In this exercise, the density of states near the Fermi level of 13 sheets that contain tantalum is calculated candidate by candidate with PBE+D3(BJ) in GPAW 26.7.0, until one is found at 0.358 states/eV per atom within 0.020 states/eV per atom. For each candidate, the mean nearest-neighbour distance has already been calculated. The table gives these values.

| candidate | form | mean nearest-neighbour distance (Å) |
|---|---|---|
| TaSeS | parallel, Se over Ta | 2.512 |
| ZrHfTaS6 | 2 layers | 2.500 |
| TaNbPdSe6 | single layer | 2.533 |
| HfTaSe4 | 2 layers | 2.616 |
| TaNbPdS6 | 2 layers | 2.405 |
| TaW3S8 | single layer | 2.415 |
| TaWSe4 | single layer | 2.556 |
| TaTeSe | 2 layers | 2.662 |
| HfTaTe4 | 2 layers | 2.813 |
| Ta2Nb2Se7S | single layer | 2.551 |
| Hf3TaSe5S3 | 2 layers | 2.562 |
| TaVTe4 | 2 layers | 2.720 |
| Ta2SiS2 | turned 180°, S over S | 2.504 |

For sheets that contain tantalum, earlier results indicate that the density of states near the Fermi level is mostly higher where the mean nearest-neighbour distance is larger. The choice of candidate is guided accordingly. The search starts at TaNbPdS6, whose calculated density of states near the Fermi level is 0.156 states/eV per atom. As the result is too low, we proceed to TaSeS, whose mean nearest-neighbour distance of 2.512 Å is larger. The calculation gives 0.770 states/eV per atom. Assuming a straight-line relation between the last two results, we arrive at a mean nearest-neighbour distance of about 2.440 Å. Taking TaW3S8, at 2.415 Å the nearest remaining, we find 0.300 states/eV per atom. The value lies below the target, which points to a crystal with a larger mean nearest-neighbour distance. For ZrHfTaS6, with 2.500 Å, the result is 0.312 states/eV per atom. Since the value is too low, the next candidate should have a larger mean nearest-neighbour distance. We choose Ta2SiS2 (2.504 Å), which gives 0.346 states/eV per atom. The result matches the target of 0.358 states/eV per atom within the tolerance, so this is the crystal we were looking for.